The aim is to find the pressure at which GaAlP2 (P3m1) has a mean nearest-neighbour distance of 2.23 Å, to within 0.01 Å. The runs use LDA in SIESTA 5.4.2. The available settings are 0, 5, 10 and 20 GPa, and no others.

A first run at 0 GPa comes out at 2.35 Å. We are too high at the moment. Since pressure usually brings the atoms closer together, 10 GPa is the sensible next step. It comes out at 2.28 Å. The linear estimate from the last two runs is about 17.1 GPa. The closest available setting is 20 GPa, and it gives 2.23 Å. That matches 2.23 Å within the tolerance, so no more runs are needed.